Searching crystals of space group P-6m2 for a wanted density

The task was to find a crystal with a density of 12.383 g/cm³, within 0.300 g/cm³, among 10 crystals of space group P-6m2. Calculations used PBEsol in Quantum ESPRESSO, one crystal after another.

Each candidate came with a known mean atomic mass, shown below.

```
candidate  mean atomic mass (u)
ScAl2As3                     54
Cu3Pt                        96
Ni2AsBr                      68
CoNi2Cu                      60
Cu2AgSn                      88
ScV2IN2                      50
ScZn2Te3F                    83
Nb2MoCN2                     54
Li2ZrMoO4                    33
CdZnS2                       60
```

Among crystals of space group P-6m2, a higher mean atomic mass had mostly gone with a higher density in earlier results. We used this to choose.

1. First came ScZn2Te3F. Its density was 6.640 g/cm³.
2. The result was below the target. We chose Cu3Pt, whose mean atomic mass was higher at 96 u. It gave 12.804 g/cm³.
3. From the last two results, a straight line pointed to a mean atomic mass near 95 u. We took Cu2AgSn, whose mean atomic mass was 88 u. It gave 8.497 g/cm³.

The search ended without a match. The results so far and the search rule put the wanted mean atomic mass between 88 u and 96 u. No untried candidate lay in that range. The closest result was that of Cu3Pt, at 12.804 g/cm³.